Finding the biaxial strain in the (11-20) plane that gives Mg (hcp) a set mean nearest-neighbour distance

SIESTA calculations with vdW-DF-cx guide the search. The target is a mean nearest-neighbour distance of 3.1436 Å for Mg (hcp), within 0.0030 Å. We vary the biaxial strain in the (11-20) plane. Only a fixed set of settings is available: -2.4, -1.6, -0.8 and 0 %.

The search starts at 0 %, with a result of 3.1805 Å. Physics points the way here: stretching a crystal usually moves its atoms apart. With the value too high, we pick -0.8 %. The result is 3.1618 Å. The linear estimate from the last two runs is about -1.58 %. The nearest setting we can use is -1.6 %. The result is 3.1419 Å. This is close enough. We end the search here.